**Crystals of two elements and the search for a wanted maximum atomic orbital moment**

We look among 14 crystals of two elements for one whose maximum atomic orbital moment equals 0.034 μB to within 0.003 μB. Each candidate in turn receives an r2SCAN+SOC calculation in VASP 6.6.1. Before these calculations, we relax the crystal structures with PBEsol. Earlier calculations give the maximum atomic spin moment of each candidate, as the following table lists.

| candidate | max. spin moment of an atom (μB) |
|---|---|
| CoCu5 (C2/m) | 1.839 |
| MnB (Cmcm) | 2.183 |
| MoSe2 (Pa-3) | 2.079 |
| CoNi (CsCl type) | 1.925 |
| Au4Mo (C2/m) | 2.124 |
| Mn3Ge (P6_3/mmc) | 1.894 |
| MnSe (NiAs type) | 4.124 |
| MnS (rock salt) | 4.300 |
| GdZn (CsCl type) | 6.974 |
| Gd2O3 (P-3m1) | 6.730 |
| TiCo (CsCl type) | 1.268 |
| FeP (I4/mmm) | 2.361 |
| FeO (I4/mmm) | 3.637 |
| CrN (I4/mmm) | 2.579 |

The choice of the next candidate follows a trend seen in earlier results for crystals of two elements: a larger maximum atomic spin moment mostly comes with a smaller maximum atomic orbital moment.

We begin with Mn3Ge, which gives 0.016 μB.

Since the result falls short of the target, the next candidate has a smaller maximum atomic spin moment. We take TiCo (1.268 μB) and find 0.035 μB.

Here the result agrees with the target of 0.034 μB, which identifies this crystal as the one sought.